**Identification among crystals that contain aluminium of a crystal with a given formation energy**

This entry records the search for a crystal, among 11 crystals that contain aluminium, with a formation energy of -0.27 eV/atom, within 0.05 eV/atom. The formation energy is calculated with PET-MAD-S 1.6 in UPET, one candidate at a time. The following table lists the candidates together with their mean atomic mass, which is already known.

```
candidate    structure  mean atomic mass (u)
AlGa3As2P2        P3m1                  56.0
Al2InSb2As       I-4m2                  81.2
Sc2AlGaN4       P4/mmm                  30.3
AlInCu            Fmmm                  68.4
Al2In3As2P3         Cm                  64.1
Sc6Al3InN10         Pm                  30.3
Al2Ga2InAs5       Imm2                  68.3
GaAlAs2             Cm                  61.6
Al3B5As4N4          Cm                  30.7
AlGaS3            C2/m                  38.6
AlN          rock salt                  20.5
```

Previous results for crystals that contain aluminium suggest that the formation energy is mostly higher when the mean atomic mass is higher, and the candidates are chosen accordingly.

1. Calculated first, Al2Ga2InAs5 gives a formation energy of -0.49 eV/atom.
2. With the value too low, Al2InSb2As is chosen next for its higher mean atomic mass of 81.2 u. The calculation returns -0.32 eV/atom.

The result is within the tolerance, and the search ends with this crystal.